This section asks which strain along [0001] under uniaxial stress gives HfTi3WC5 (R3m) a volume per atom of 10.444 Å³, within 0.007 Å³, and answers it with PET-OMAD-S calculations in UPET 0.3.1. Calculations can be done at 0, +1, +2 and +3 % and at no other setting.

At +3 %, the first run gives 10.541 Å³. It is known that stretching a crystal usually gives it more volume. With the current value too high, the search continues at +1 %, which yields 10.441 Å³. This agrees with 10.444 Å³ to within the tolerance, and the search is complete. To reach exactly 10.444 Å³, the setting would need to be about +1.06 %, as interpolation between runs shows.